Calculations with PBEsol in Quantum ESPRESSO 7.5 are used to find the pressure that brings the lattice parameter b of TiSi2 (Fddd) to 7.94 Å, within 0.01 Å. Calculations are available only at the following settings: 0, 4, 8, 12 and 16 GPa.

The run at 0 GPa comes first and gives 8.17 Å. The result is too high, and because pressure usually shortens the lattice parameters, the next setting is 8 GPa. It yields 8.02 Å. A linear estimate from the last two runs points to about 12.3 GPa. The closest setting available is 12 GPa, which gives 7.96 Å. Moving further in the same direction, the run at 16 GPa gives 7.90 Å. Between the adjacent settings 12 GPa and 16 GPa the result passes through 7.94 Å, but neither setting gives a value within the tolerance. The best available choice is 12 GPa, at 7.96 Å. The target would be reached at about 13.3 GPa on a straight line between the two results.

The runs described above are listed below in the order in which they were made.

| pressure (GPa) | b (Å) |
|---|---|
| 0 | 8.17 |
| 8 | 8.02 |
| 12 | 7.96 |
| 16 | 7.90 |